Exercise: a search through crystals that contain hafnium for a chosen formation energy

The task is to find, among 15 crystals that contain hafnium, a crystal whose formation energy is -2.548 eV/atom within 0.100 eV/atom. We use PBEsol in GPAW 26.7.0 and calculate one candidate after the other. For each candidate, the mean nearest-neighbour distance is known from earlier calculations, as shown in the table.

| candidate | mean nearest-neighbour distance (Å) |
|---|---|
| HfTi4NbC6 (P3m1) | 2.18 |
| ZrHfSn2O8 (P-1) | 2.07 |
| Hf4Nb3C7 (C2/m) | 2.25 |
| HfTiC2 (P4/mmm) | 2.23 |
| ZrHfC2 (P4/nmm) | 2.31 |
| Hf4ZnSn (C2/m) | 2.91 |
| ZrHfCo4Si4 (Cmmm) | 2.35 |
| HfTaSnC (P3m1) | 2.38 |
| Hf5GaSn3 (P6_3/mcm) | 2.82 |
| Hf6SiSnB (P-6) | 2.66 |
| ZrHf2SiO8 (I-4m2) | 1.84 |
| ZrHfSiSe6 (P3m1) | 2.64 |
| Hf2TiV2N5 (Immm) | 2.11 |
| Hf5Ge3PbC3 (P3m1) | 2.34 |
| HfO2 (fluorite) | 2.19 |

Earlier results tell us something useful here: among crystals that contain hafnium, the formation energy is mostly higher when the mean nearest-neighbour distance is larger. The choice of candidates follows this trend.

The first candidate is HfTiC2, and its formation energy comes out as -0.880 eV/atom.

Too high. Next is ZrHf2SiO8, whose mean nearest-neighbour distance is smaller, at 1.84 Å. Its result is -3.189 eV/atom.

Drawing a straight line through the last two points, we expect the target at a mean nearest-neighbour distance of about 1.95 Å. We pick ZrHfSn2O8, whose mean nearest-neighbour distance of 2.07 Å is nearest, and get -2.596 eV/atom.

This is within the tolerance, so this crystal is the one we were looking for.